We look for the strain along [100] under uniaxial stress that gives Rb2PbO3 (Cmcm) a volume per atom of 21.53 Å³, within 0.01 Å³. Each run is a SevenNet-0 calculation in SevenNet. Pick the setting from this list: -0.8, 0, +0.8 and +1.6 %. Other values cannot be run.

Run 1 is at -0.8 %. We get 21.34 Å³. The value so far is too low. Since stretching a crystal usually gives it more volume, we move to +0.8 %. It gives 21.53 Å³. This is within the tolerance, so the search ends.